# TaSiC2 (P6_3mc): setting the surface energy through the choice of thickness of a film with (10-10) faces

The question is at which thickness of a film with (10-10) faces the surface energy of TaSiC2 (P6_3mc) reaches 1.56 J/m², within 0.01 J/m². I approached it with PBE calculations in Quantum ESPRESSO 7.5. Please keep in mind that only 5.6, 8.3, 11.1 and 13.9 Å can be computed. Intermediate settings are not accessible.

At 13.9 Å, the calculation gives 1.50 J/m².
Since the starting point was an extreme setting and the result was too low, the search can only move in one direction. The next candidate is 8.3 Å, and it yields 1.55 J/m².
This meets the target within the tolerance. The search is complete after two runs.